### Matching a prescribed band gap within a set of crystals that contain zinc

This section seeks, among 10 crystals that contain zinc, one whose band gap is 1.6 eV within 0.1 eV. Each candidate is calculated in turn with PBEsol in FLEUR. Structural relaxation had already been done with r2SCAN, and the calculations use those structures. Already known for all candidates, the mean atomic mass is collected in the table below.

```
candidate  structure  mean atomic mass (u)
Zn3TeSe2       P-3m1                  80.3
CaZn2Sb2       P-3m1                  82.9
ZnCdO2         P-6m2                  52.4
MgZnO2        P4/mmm                  30.4
ZnGe2O3         C2/m                  43.1
ZnSe       rock salt                  72.2
TiZnN2          P3m1                  35.3
Ca3ZnO4        Pm-3m                  31.2
ZrZnN2          P3m1                  46.2
BaZn2Ni          R3m                  81.7
```

Among crystals that contain zinc, a higher mean atomic mass has mostly gone with a smaller band gap in earlier results, and the choice of candidates follows this.

Starting with Ca3ZnO4, the calculation gives 1.1 eV. Too low a result points to a lower mean atomic mass, and MgZnO2, at 30.4 u, is calculated next, yielding 1.6 eV. Since the result is close enough to the target of 1.6 eV, this is the crystal sought, found after two runs.